# Adjusting pressure to reach a target volume per atom for BaLa2TiO6 (R32)

This search looks for the pressure at which the volume per atom of BaLa2TiO6 (R32) equals 15.965 Å³ within 0.080 Å³. Each run is a PET-MAD-S 1.6+D3(BJ) calculation in UPET. Runs are possible at 0, 2, 4 and 8 GPa, and at no settings outside this list.

The run at 0 GPa comes first and gives 17.578 Å³. The value so far is too high. Since pressure lowers the volume per atom, I moved to 2 GPa, which gave 17.066 Å³. A linear estimate from the last two runs puts the target near 6.3 GPa, so I run at 8 GPa, the closest setting available. It gives 15.916 Å³. At 8 GPa, the result is 15.916 Å³, which meets the target. The search took three runs.